Candidate crystals that contain zinc for a prescribed band gap

Which of 13 crystals that contain zinc has a band gap of 3.4 eV, within 0.1 eV? Calculations with HSE06@PBE in GPAW are run for one candidate at a time. Before these calculations, all structures had been relaxed with PBEsol. The candidates and their known mean atomic masses are listed below.

```
candidate        structure  mean atomic mass (u)
MgZnCd2Te3S             P1                 91.17
Zn3AlGaN4               Cc                 38.76
LiZnAs        half-Heusler                 49.08
MgZn2Te3             I-4m2                 89.64
Zn6Cd2TeSeS6            Pm                 63.50
Zn2GaAgO4             P2/m                 46.54
Mg3Zn5O8                Pm                 32.99
MgZn3O4              I-42m                 35.56
MgZnO2               I-42d                 30.42
ZnBe2Cd3S6              P1                 51.08
Zn4Te3Se             P-4m2                 90.41
Zn2Al3GaO8              Cm                 29.24
ZnGeO3                C2/m                 37.20
```

Among crystals that contain zinc, a higher mean atomic mass mostly goes with a smaller value of the band gap, according to earlier results. The search uses this relation.

For the first candidate, Zn3AlGaN4, the band gap is 2.1 eV.

Too low a value calls for a lower mean atomic mass. The candidate Zn2Al3GaO8, with 29.24 u, is calculated next and gives 4.3 eV.

Fitting a straight line through the last two results points to a mean atomic mass of about 33.13 u. Mg3Zn5O8 is the closest candidate left, at 32.99 u, and gives 3.4 eV.

With this result the sought crystal is found. The search is complete.